The task is to find the biaxial strain in the (001) plane that puts the in-plane stress of HfTi3O8 (Cm) at -5.287 GPa, with a tolerance of 0.500 GPa. We calculate with PBEsol, using VASP. The available settings are -2, -1, +1 and +2 %. There are no runs at any other setting.

First run, at +2 %: 5.201 GPa.

We know that more stretching needs more tensile stress. With the current value too high, that points to +1 %, and the run there gives 2.667 GPa.

On a straight line through the last two results, the target sits at about -2.1 %. At -2 %, the nearest setting, we get -5.160 GPa.

This lies within the tolerance of the target, and the search is done.